At what biaxial strain in the (001) plane does the effective hole mass of Mg3Ti2O7 (Cmc2_1) come to 1.02 mₑ, within 0.01 mₑ? The runs below, done with PBEsol in Quantum ESPRESSO 7.5, answer this. Keep in mind that we can run it at -1.2, 0, +1.2 and +2.4 %, and at no other setting.

The first setting tried was 0 %, and it gave 1.00 mₑ. That is too low, and from one run alone it isn't clear which way to go, so the second run was at -1.2 %. It gave 0.98 mₑ. Going by a straight line through the last two points, the target should be reached near +1.2 %. The nearest available setting, +1.2 %, gave 1.02 mₑ. This result is close enough to 1.02 mₑ, so no further runs are needed. The search took three runs in total.